# Strain along [010] under uniaxial stress and the mean nearest-neighbour distance of GaIn2P3 (Imm2)

We search for the strain along [010] under uniaxial stress that brings the mean nearest-neighbour distance of GaIn2P3 (Imm2) to 2.4150 Å within 0.0006 Å, using PET-OMAD-S in UPET. The available runs cover -1.6, -0.8, 0, +0.8 and +1.6 % and no settings in between.

At 0 %, the first run yields 2.4211 Å. The current result is too high, and stretching a crystal usually moves its atoms apart. The search therefore tries -0.8 % next and obtains 2.4181 Å. A linear estimate from the last two results points to roughly -1.63 %, so the next run goes to -1.6 %, the closest available setting, and returns 2.4152 Å. That result meets the tolerance, and the search ends after three runs.